The task is to find the strain along [0001] under uniaxial stress at which the mean nearest-neighbour distance of LiInO2 (R-3m) reaches 2.199 Å, within 0.001 Å. PET-OMAD-S calculations in UPET 0.3.1 provide the answer. We can run calculations only at -1.5, -0.75, 0, +0.75 and +1.5 %.

At 0 %, the first run yields 2.204 Å.

The current result is too high, and stretching a crystal usually moves its atoms apart. The search therefore tries −1.5 % next and obtains 2.199 Å. The result lies within the tolerance, which ends the search after two runs.